I search for the biaxial strain in the (001) plane that brings the mean nearest-neighbour distance of ZrHf2NbO8 (Pmm2) to 2.0762 Å ± 0.0020 Å, calculating with PET-OMat-S in UPET 0.3.1. Available settings: -2, -1, 0, +1 and +2 %. Calculations at other settings are not possible.

At 0 %, the result is 2.0685 Å. My current result is too low, and stretching a crystal usually moves its atoms apart. I therefore chose +2 % and obtained 2.0866 Å. Fitting a straight line to the last two runs, I expect the target near +0.9 %. The run at +1 %, the nearest option, gives 2.0776 Å. That is within the tolerance, so the search ends here.

For reference, I give the full list of runs in the order in which they were carried out.

| strain (%) | mean nearest-neighbour distance (Å) |
|---|---|
| 0 | 2.0685 |
| 2 | 2.0866 |
| 1 | 2.0776 |